So here's the problem: of 10 crystals that contain yttrium, which one has a volume per atom of 22.51 Å³, to within 0.60 Å³? We'll compute the volume per atom one candidate at a time, with PET-OMat-S in UPET. What we already know for every candidate is the mean atomic mass, listed here.

| candidate | structure | mean atomic mass (u) |
|---|---|---|
| Y3AlN4 | P3m1 | 44 |
| NaY3TeSeS3 | P-6 | 66 |
| YMgAuPb | F-43m | 129 |
| Y2AlGaN4 | I-4 | 41 |
| Y2TiGe2 | P4/mbm | 74 |
| YHf2Ta | Pmm2 | 157 |
| Y2MgNiAg | Cmmm | 74 |
| YSn2Pb | P4/mmm | 133 |
| YGa2N3 | C2/c | 45 |
| YScIn2N4 | C2 | 52 |

For crystals that contain yttrium, the mean atomic mass and the volume per atom have mostly risen together in earlier results: a higher mean atomic mass, a larger volume per atom. That tells us where to look next.

Let's begin with Y2AlGaN4. Its volume per atom is 13.34 Å³.

The result is below the target, so we pick a crystal with a higher mean atomic mass, namely Y2MgNiAg at 74 u, and get 22.48 Å³.

That is within the tolerance, so this crystal is the one we were looking for, found after two runs.